Search over biaxial strain in the (100) plane for Ti2SiGe (C2/m), target volume per atom 14.757 Å³ within 0.010 Å³, using PBEsol in VASP 6.6.1. Settings other than -1, -0.5, 0, +0.5 and +1 % cannot be run.

Beginning at 0 %: 14.908 Å³. The value is too high. Since stretching a crystal usually gives it more volume, the next setting is −1 %, which gives 14.760 Å³. This is within tolerance, and the search ends after two runs.